The question here is which of 13 crystals of space group P-3m1 that contain selenium has a density of states near the Fermi level of 0.575 states/eV per atom to within 0.020 states/eV per atom. We calculate the density of states near the Fermi level candidate by candidate with PBEsol, using VASP.

The following table collects the mean nearest-neighbour distance for each candidate, as obtained in earlier calculations.

| candidate | mean nearest-neighbour distance (Å) |
|---|---|
| MgHfCu2Se4 | 2.3323 |
| LiTiSe2 | 2.5932 |
| CrFeSe2 | 2.5238 |
| Ba2ZrTiSe6 | 2.7634 |
| Ba2HfTiSe6 | 2.7603 |
| Al2GaInSe6 | 2.5235 |
| CoNiSe2 | 2.4274 |
| Ge2SnTe2Se | 2.9148 |
| Hg3SeS2 | 2.7544 |
| CaMn2Se3 | 2.7188 |
| GaIn2Se3 | 2.8390 |
| Pr2SeO2 | 2.4715 |
| Zn3TeSe2 | 2.6650 |

Earlier work on crystals of space group P-3m1 that contain selenium shows that their mean nearest-neighbour distance and density of states near the Fermi level mostly move in opposite directions: a larger mean nearest-neighbour distance tends to mean a lower density of states near the Fermi level. This informs our choice. First in line is Ba2ZrTiSe6. Its density of states near the Fermi level is 0.310 states/eV per atom. To bring the result up, we pick a crystal with a smaller mean nearest-neighbour distance, namely CaMn2Se3 (2.7188 Å), and obtain 0.308 states/eV per atom. Against expectation, the value for CaMn2Se3 moved away from the target, so the mean nearest-neighbour distance is only part of the picture. We continue nonetheless. To bring the result up, we pick a crystal with a smaller mean nearest-neighbour distance, namely LiTiSe2 (2.5932 Å), and obtain 0.564 states/eV per atom. The result falls within the tolerance, so this is the crystal the search was after.